# Biaxial strain in the (10-10) plane needed for a target mean nearest-neighbour distance in Ni5Pt3Si4 (P3m1)

Target: a mean nearest-neighbour distance of 2.326 Å for Ni5Pt3Si4 (P3m1), within 0.002 Å. Setting varied: biaxial strain in the (10-10) plane. Method: PBEsol in VASP. Values are available at 0, +0.75, +1.5 and +2.25 %. Other settings have no entries.

The first run, at 0 %, gives 2.350 Å. The first result, from an end setting, was too high. Settings on one side are all that is left. We try +0.75 % next. The result is 2.336 Å. A straight line through the last two runs reaches the target at about +1.29 %. The nearest available setting is +1.5 %. It gives 2.326 Å. This is close enough to 2.326 Å. The search is complete.